Which of 12 crystals of space group I4_1/a has a band gap of 1.56 eV, within 0.20 eV? We calculate the band gap one candidate at a time with PBEsol in GPAW 26.7.0.

Below, each candidate is listed with its mean nearest-neighbour distance from earlier calculations.

```
candidate  mean nearest-neighbour distance (Å)
NaAlH4                                   1.760
WPbS4                                    2.321
VInO4                                    1.814
LuVO4                                    1.821
TaBiO4                                   1.973
SrMoO4                                   1.900
BaMoS4                                   2.353
CaZnF4                                   1.996
In4Ag                                    2.858
BaAu2O4                                  2.128
BiPO4                                    1.707
In4Pd                                    2.755
```

Earlier results for crystals of space group I4_1/a show that those with a larger mean nearest-neighbour distance mostly have a smaller band gap. This guides the choice of candidates.

Starting from In4Pd, the calculated band gap is 0.00 eV. The value lies below the target. Next is BaMoS4, whose mean nearest-neighbour distance of 2.353 Å is smaller, and it gives 0.93 eV. The linear estimate from the last two results is a mean nearest-neighbour distance of about 2.081 Å. BaAu2O4, with 2.128 Å, is nearest among those left and gives 1.42 eV. The search is therefore over: this crystal meets 1.56 eV.